The search covers 14 crystals that contain gallium, looking for one with a band gap of 1.787 eV, within 0.060 eV. Each candidate is calculated separately with G0W0@PBE in VASP 6.6.1. Before these calculations, the crystal structures were relaxed with PBEsol. What is known in advance is the mean atomic mass of each candidate, given in the following table.

```
candidate	structure	mean atomic mass (u)
Sc2AlGaS6	R3	37.9
YScGaN3	Imm2	40.9
Al2Ga4AsP5	Pmm2	46.9
Ga2B2PN3	P3m1	29.3
AlGa2InP4	Amm2	50.6
Y2GaN3	P3m1	48.3
GaIn2BN4	P3m1	45.8
Ga2AsP	Pmn2_1	61.3
Y2GaN3	I4/mmm	48.3
AlGa2InO6	P-3m1	37.7
GaInS3	R32	56.1
Sc2GaN3	Immm	33.6
KNaGa2Te4	I422	89.0
GaBPN	P3m1	31.4
```

Earlier results for crystals that contain gallium show that those with a higher mean atomic mass mostly have a smaller band gap. This guides the choice of the next candidate. First up is KNaGa2Te4, which gives 1.104 eV. The result lies below the target. We move to a crystal with a lower mean atomic mass, Ga2AsP (61.3 u), and get 1.573 eV. The result is too low. Aiming higher, we pick a candidate with a lower mean atomic mass, namely GaInS3 with 56.1 u, and obtain 1.116 eV. Here the rule of thumb fails: GaInS3 takes the result away from the target. Clearly the mean atomic mass is not the whole story, and the search goes on. Since the result is too low, the search turns to YScGaN3, whose mean atomic mass is lower at 40.9 u. Its result is 1.771 eV. That matches the target of 1.787 eV within the tolerance, so the search ends with this crystal.